## Finding the share of Se replaced by Te that gives ZrSe2 (single layer) a target lattice parameter a

Runs with PBEsol in VASP 6.6.1 are used to find the share of Se replaced by Te at which the lattice parameter a of ZrSe2 (single layer) equals 3.8749 Å within 0.0070 Å. Calculations are available only at the following settings: 0, 25, 50, 75 and 100 %.

Starting at 0 %, the run gives 3.7410 Å. The opening run took the outermost setting and fell short of the target. This leaves a single direction open. Moving to 50 % gives 3.7749 Å. The last step went the right way but not far enough, so 75 % comes next. It gives 3.8355 Å. From the last two runs, a linear estimate gives about 91 %. The closest available setting, 100 %, yields 3.8752 Å. The result is close enough to the target of 3.8749 Å, and the search stops here.